**Films that contain oxygen screened by band gap**

Calculations with PBE in CP2K are used to find which of 14 films that contain oxygen has a band gap of 2.1 eV. Candidates are taken one by one, and a deviation of up to 0.2 eV is accepted.

The mean nearest-neighbour distance of each candidate is known from earlier calculations:

| candidate | crystal structure | film | mean nearest-neighbour distance (Å) |
|---|---|---|---|
| Nb3W3S2O10(010) | – | 11 Å, S at the surface | 2.02 |
| ZnCdO2(110) | P4/mmm | 4.6 Å | 2.17 |
| In2O3(0001) | R-3c | 7.3 Å | 2.10 |
| Cu3SeO2(101) | – | 8 Å, Se at the surface | 2.00 |
| ZrSiO4(100) | I-4m2 | 3.7 Å | 1.77 |
| IrO2(001) | rutile | 4.7 Å | 1.91 |
| ZnO(10-10) | wurtzite | 5.7 Å | 1.90 |
| Nb3W3Se2O10(100) | – | 11 Å, Se at the surface | 2.06 |
| HfO2(001) | P2_1/c | 10.3 Å | 2.00 |
| RbO(100) | Immm | 12.5 Å | 2.17 |
| Ca3Mo3S4O8(001) | – | 8 Å, S at the surface | 1.98 |
| SrCdFeO4(001) | – | 12 Å, Cd at the surface | 2.08 |
| Y2Si2O7(110) | C2/m | 10.7 Å | 1.75 |
| TiO2(100) | P4_2/mnm | 7.0 Å | 1.88 |

Earlier results for films that contain oxygen show that those with a larger mean nearest-neighbour distance mostly have a smaller band gap. This guides the choice of the next candidate. First comes RbO(100), with a band gap of 0.8 eV. The result is below the target. A crystal with a smaller mean nearest-neighbour distance is next, Nb3W3Se2O10(100) at 2.06 Å, and it gives 0.0 eV. Contrary to the rule of thumb, Nb3W3Se2O10(100) takes the value away from the target. So the mean nearest-neighbour distance does not settle everything. The search proceeds. Since the value is too low, TiO2(100) is chosen next for its smaller mean nearest-neighbour distance, 1.88 Å. It gives 2.0 eV. The result meets the target value 2.1 eV. This crystal is the one sought, found after three runs.